This search looked among 8 crystals of space group P-4 for one with a band gap of 3.678 eV, within 0.100 eV, calculating one candidate after another with r2SCAN in the unnamed plane-wave code. Earlier calculations had already given the mean nearest-neighbour distance of every candidate. These values are listed below.

| candidate | mean nearest-neighbour distance (Å) |
|---|---|
| NaLiI6O16 | 1.871 |
| MgSiSbAs | 2.514 |
| ZnGeAsP | 2.383 |
| ScGaAs2O8 | 1.716 |
| ScGaN2O8 | 1.463 |
| ScGaP2O8 | 1.593 |
| MgCdSi2As2P2 | 2.370 |
| LiI3O8 | 1.863 |

The candidates were ordered using earlier results for crystals of space group P-4: in those, a larger mean nearest-neighbour distance mostly meant a smaller band gap.

ScGaN2O8 came first and gave a band gap of 4.446 eV.

Too high, so the search moved to a larger mean nearest-neighbour distance, choosing ScGaAs2O8 at 1.716 Å. It gave 4.823 eV.

Against the rule of thumb, ScGaAs2O8 took the result further from the target. The mean nearest-neighbour distance was clearly not the only factor, and the search continued. Being too high, the result pointed to a larger mean nearest-neighbour distance. NaLiI6O16 (1.871 Å) was calculated next and gave 3.663 eV.

This one fell within the tolerance and was taken as the result of the search for 3.678 eV.